Identifying a crystal among crystals that contain vanadium with a required net spin moment per atom

The aim is to find, among 15 crystals that contain vanadium, a crystal whose net spin moment per atom is 0.473 μB to within 0.020 μB. Candidates are calculated one after another using rVV10 in VASP. The density of states near the Fermi level of each candidate is known from earlier calculations and is listed below.

```json
[
  {"candidate": "TiVP2Te6", "structure": "C2", "DOS within 0.2 eV of the Fermi level (states/eV per atom)": 0.487},
  {"candidate": "TiVS4", "structure": "P-3m1", "DOS within 0.2 eV of the Fermi level (states/eV per atom)": 0.329},
  {"candidate": "ZrVS4", "structure": "P-3m1", "DOS within 0.2 eV of the Fermi level (states/eV per atom)": 0.353},
  {"candidate": "VSnS4", "structure": "P-3m1", "DOS within 0.2 eV of the Fermi level (states/eV per atom)": 0.400},
  {"candidate": "HfV", "structure": "WC type", "DOS within 0.2 eV of the Fermi level (states/eV per atom)": 1.476},
  {"candidate": "VMn", "structure": "WC type", "DOS within 0.2 eV of the Fermi level (states/eV per atom)": 1.743},
  {"candidate": "HfVS4", "structure": "P-3m1", "DOS within 0.2 eV of the Fermi level (states/eV per atom)": 0.326},
  {"candidate": "VSnS4", "structure": "C2/m", "DOS within 0.2 eV of the Fermi level (states/eV per atom)": 0.467},
  {"candidate": "VPt2S6", "structure": "C2/m", "DOS within 0.2 eV of the Fermi level (states/eV per atom)": 0.467},
  {"candidate": "VSe2", "structure": "P-3m1", "DOS within 0.2 eV of the Fermi level (states/eV per atom)": 0.538},
  {"candidate": "VMoCl6", "structure": "P-31m", "DOS within 0.2 eV of the Fermi level (states/eV per atom)": 0.586},
  {"candidate": "VPtSnS6", "structure": "Cm", "DOS within 0.2 eV of the Fermi level (states/eV per atom)": 0.453},
  {"candidate": "V2Sn2Te5", "structure": "P-3m1", "DOS within 0.2 eV of the Fermi level (states/eV per atom)": 0.749},
  {"candidate": "VMoBr6", "structure": "P-31m", "DOS within 0.2 eV of the Fermi level (states/eV per atom)": 0.563},
  {"candidate": "Ti2VSe2S4", "structure": "P3m1", "DOS within 0.2 eV of the Fermi level (states/eV per atom)": 0.324}
]
```

Among crystals that contain vanadium, a higher density of states near the Fermi level has in earlier results mostly gone together with a larger net spin moment per atom. The search makes use of this tendency.

The search starts with Ti2VSe2S4, and the result is 0.114 μB.

The last value being too low, V2Sn2Te5 follows, with a higher density of states near the Fermi level of 0.749 states/eV per atom. It returns 0.464 μB.

This crystal therefore meets the requirement, and the search concludes after two runs.